Screening of crystals of space group I4_1/amd for a target volume per atom

Which of 9 crystals of space group I4_1/amd has a volume per atom of 31.47 Å³ within 2.00 Å³? To answer this, candidates were calculated one after another using PBEsol as implemented in VASP.

The following table gives the known mean atomic mass for every candidate.

| candidate | mean atomic mass (u) |
|---|---|
| Sb | 122 |
| Os | 190 |
| Ba | 137 |
| Rb | 85 |
| PtSe2 | 118 |
| Te | 128 |
| HfO2 | 70 |
| HfSiO4 | 45 |
| SnO2 | 50 |

For crystals of space group I4_1/amd, earlier calculations indicate that the volume per atom is mostly larger where the mean atomic mass is higher. This relation informed the order in which candidates were examined.

For Sb, taken first, the result is 28.37 Å³. The value lies below the target. The next candidate, Te, has a higher mean atomic mass of 128 u and yields 30.71 Å³. Its value matches the target of 31.47 Å³ within the tolerance, so this is the crystal being looked for.